# Tuning GaN (wurtzite) to a set band gap through the biaxial strain in the (0001) plane

This entry searches for the biaxial strain in the (0001) plane at which GaN (wurtzite) has a band gap of 1.729 eV, within 0.020 eV. All runs use PBEsol in PySCF. Runs are available only at 0, +1, +2 and +3 %.

The first run is at 0 %. It gives 1.818 eV. The first run sat at an extreme setting and came out too high. That leaves settings on one side only. +2 % is next. It gives 1.589 eV. A straight line through the two latest runs meets the target at about +0.8 %. At +1 %, the nearest setting, the run gives 1.727 eV. This meets the target of 1.729 eV. No further runs.